## Finding the biaxial strain in the (11-20) plane that gives LuYO3 (P3m1) a chosen in-plane stress

The aim here is to find the biaxial strain in the (11-20) plane that gives LuYO3 (P3m1) an in-plane stress of −3.971 GPa, within 0.400 GPa. All runs use PBE, in VASP. Runs are available only at -2, -1, +1 and +2 %.

The first setting is −1 %. It gives −2.004 GPa.

So far the value is too high. It is known that more stretching needs more tensile stress. The search therefore moves to −2 %, which gives −4.071 GPa.

This lies close enough to the target of −3.971 GPa. The search stops after two runs.